**Finding the strain along [001] under uniaxial stress that gave Al3Ga2InN6 (Cm) a set minimum direct gap**

The question was at which strain along [001] under uniaxial stress the minimum direct gap of Al3Ga2InN6 (Cm) came to 1.93 eV, within 0.01 eV. This was answered by PBEsol calculations in Quantum ESPRESSO. Settings available for the runs: -0.5, 0, +0.5 and +1 %. Nothing in between could be run.

Run 1 was made at 0 % and gave 2.00 eV. Too high. With only one point the direction was not known, so a second run followed at -0.5 %, giving 2.04 eV. The last two results, joined by a straight line, put the target near +0.88 %. The next run was at +1 %, the closest available, and gave 1.93 eV. The result lay within the tolerance, so the search stopped there.

The full list of runs, in order of execution, is given below.

| strain (%) | minimum direct gap (eV) |
|---|---|
| 0 | 2.00 |
| -0.5 | 2.04 |
| 1 | 1.93 |